## Target volume per atom for ZrHf2NbN4 (Cmmm): a search over strain along [001] under uniaxial stress

Here the strain along [001] under uniaxial stress is varied until the calculated volume per atom of ZrHf2NbN4 (Cmmm) lies within 0.01 Å³ of 11.22 Å³. All runs use PET-OMAD-S in UPET. Runs are possible only at the following settings: -4.5, -3, -1.5 and 0 %.

The first run, at 0 %, gives 11.25 Å³.

It is known that stretching a crystal usually gives it more volume. With the value so far too high, the workflow continues on the side this indicates and calculates -1.5 %, which yields 11.18 Å³. Between -1.5 % and 0 %, two neighbouring settings, the result crosses the target of 11.22 Å³, although neither run lands within the tolerance. The workflow reports 0 % as the closest, with 11.25 Å³, and notes that interpolating linearly between the two results gives about -0.6 %.